We want to find the biaxial strain in the (0001) plane that brings the mean nearest-neighbour distance of SiO2 (P6_422) to 1.6110 Å, with a tolerance of 0.0004 Å, using PET-MAD-S 1.6 calculations in UPET. Runs are available only at -1.6, -0.8, 0, +0.8 and +1.6 %, and no intermediate settings may be used.

Our first run is made at 0 %, and it gives 1.6090 Å.

So far the value is too low. Since stretching a crystal usually moves its atoms apart, the next setting should lie on the side that corrects this, and we therefore try +0.8 %, which gives 1.6112 Å.

At +0.8 % we obtain 1.6112 Å, within the tolerance of the target, and the search is complete after two runs.

To hit 1.6110 Å exactly, interpolation between the runs suggests a setting of about +0.727 %.